We sought the biaxial strain in the (0001) plane at which the mean nearest-neighbour distance of ZrTiVN3 (P3m1) reaches 2.152 Å, within 0.001 Å, using PET-OMat-S calculations in UPET. Runs can be performed at 0, +0.8, +1.6 and +2.4 %, and at no other setting.

We started at +1.6 % and obtained 2.160 Å. So far the result is too high. It is known that stretching a crystal usually moves its atoms apart. The search therefore moves to 0 %. There the value is 2.146 Å. Drawing a straight line through the last two results gives about +0.69 % for the target. The closest setting available, +0.8 %, gave 2.152 Å. This meets the tolerance. In total, the search required three runs.